Take 11 crystals of the Cu3Au type that contain lanthanum. We look for a formation energy of 0.142 eV/atom, with a tolerance of 0.030 eV/atom. We calculate one crystal after another with PET-OMAD-S in UPET 0.3.1. The table below lists the volume per atom for each candidate. These values come from earlier calculations.

```
candidate  volume per atom (Å³)
LaPb3                    29.504
LaTl3                    27.745
LiLa3                    30.816
LaIn3                    25.977
Li3La                    27.246
LaSn3                    26.600
LaY3                     31.912
Sr3La                    46.251
LaPd3                    17.597
La3Y                     33.239
SrLa3                    37.394
```

Earlier results give us a hint for crystals of the Cu3Au type that contain lanthanum. Those with a larger volume per atom mostly have a higher formation energy as well. We let this guide the choice.

We start with La3Y. The result is 0.056 eV/atom. Below target. We go to SrLa3, with its larger volume per atom of 37.394 Å³, and get 0.149 eV/atom. The target of 0.142 eV/atom is met by SrLa3, with 0.149 eV/atom.